SnS2 (CdI2 type) and the number of layers needed for a target ionisation energy

At which number of layers does the ionisation energy of SnS2 (CdI2 type) reach 7.083 eV, within 0.007 eV? Calculations with r2SCAN+D3(BJ) in GPAW answer this. We take the structures as relaxed with PBE+D3(BJ) and do not relax them again. Only the settings 1, 2, 3 and 4 layers are available for calculation.

The first run, at 3 layers, gives 6.990 eV. Too low. To find the direction, we add a run at 4 layers and obtain 6.938 eV. The last step went the wrong way, so we try 2 layers, on the other side. It gives 7.053 eV. The change moved the result toward the target but not all the way. A run at 1 layer gives 7.082 eV. The value falls inside the tolerance around the target, which ends the search after four runs.

The table that follows brings the runs together in the order in which we performed them.

| layers | ionisation energy (eV) |
|---|---|
| 3 | 6.990 |
| 4 | 6.938 |
| 2 | 7.053 |
| 1 | 7.082 |